At what biaxial strain in the (001) plane does the minimum direct gap of Cs2PtI6 (Fm-3m) reach 0.87 eV, within 0.02 eV? Calculations with GLLB-SC in GPAW answer this. Structure relaxation was done separately, with r2SCAN. We may pick from -2.4, -1.2, 0, +1.2 and +2.4 %. No other setting can be run.

Run one is at 0 %. It yields 1.16 eV. Too high, then. With one run, the direction is not yet clear. We try +2.4 % next and get 1.18 eV. Wrong direction. We turn around and try -1.2 %, which gives 1.02 eV. Still short of the target. Going further, to -2.4 %, gives 0.87 eV. That is close enough to 0.87 eV. The search stops after four runs.